Tuning the minimum direct gap of ScN (rock salt) through the thickness of a film with (001) faces

The aim of this part is to find the thickness of a film with (001) faces at which the minimum direct gap of ScN (rock salt) reaches 1.09 eV, to within 0.03 eV, using HSE06 calculations in Quantum ESPRESSO. All calculations were done on structures that had previously been relaxed with PBE. Only the settings 4.5, 6.8, 9 and 11.3 Å were available for the runs.

I started with a run at 4.5 Å, which gives 1.53 eV.
Run one used an end setting and came out too high. That leaves settings on one side only. Next is 9 Å, which gives 1.08 eV.
That is within the tolerance, so this run concluded the search.